The pressure at which the volume per atom of BaCl2 (fluorite) reaches 31.8 Å³, within 0.2 Å³, is sought by calculations with PBEsol in GPAW 26.7.0. Runs are possible only at the following settings: 0, 2, 4 and 6 GPa.

At 6 GPa, a value of 27.8 Å³ is obtained in the first run. Because pressure lowers the volume per atom, and the value so far is too low, the search was moved to 4 GPa. A value of 28.8 Å³ was found. Since the target was approached but not reached, the next run is made further on, at 2 GPa, giving 30.1 Å³. A straight line through the last two runs reaches the target at about −0.6 GPa. The nearest available setting, 0 GPa, gives 31.7 Å³. This is within the tolerance, and the search ends after four runs.